Calculations with rev-vdW-DF2 in VASP were used to determine the biaxial strain in the (001) plane for which MgZn3Te4 (Amm2) reaches a band gap of 1.04 eV, within 0.01 eV. Each structure was first relaxed with r2SCAN, and these calculations started from the result. Calculations are available only at -0.75, 0, +0.75 and +1.5 %, so the answer is limited to these settings.

A first calculation at 0 % yields 1.14 eV. Since the value is too high and one run cannot tell which way to go, we checked -0.75 % as well and found 1.15 eV. The value moved away from the target, and the next run was therefore at +1.5 %, on the opposite side. It gives 1.04 eV. With this the target of 1.04 eV is met within the tolerance, and the search is complete.